Screening crystals that contain strontium by bulk modulus

Using SevenNet-l3i5 in SevenNet, I calculate the bulk modulus of 9 crystals that contain strontium one at a time until one gives 61 GPa within 4 GPa. The table gives the formation energy of each candidate, taken from earlier calculations.

```
candidate            formation energy (eV/atom)
Sr4NbBiO8 (C2/m)                         -2.436
Sr2PtSeO6 (C2/m)                         -1.529
Sr4NbAsO8 (C2/m)                         -2.470
Sr3SnO (Pm-3m)                           -1.519
SrCaHf2O6 (Imm2)                         -3.385
Sr2HfSnN4 (C2/m)                         -0.853
Ba2SrZr3O9 (P4/mmm)                      -3.218
SrSc2HfGe2 (I4mm)                        -0.465
Sr4NbSbO8 (C2/m)                         -2.460
```

My choice was guided by earlier results for crystals that contain strontium. In these, a higher formation energy mostly comes with a lower bulk modulus. Starting with Sr4NbSbO8, I obtain a bulk modulus of 81 GPa. Since the value is above the target, I choose Sr4NbBiO8, whose formation energy is higher at -2.436 eV/atom. Its result is 86 GPa. Contrary to the rule of thumb, Sr4NbBiO8 took the value further from the target. The formation energy clearly does not decide everything, and I go on. To bring the value down, I pick Sr2PtSeO6, with a higher formation energy (-1.529 eV/atom), and get 58 GPa. It matches the target of 61 GPa, so the search ends with this crystal.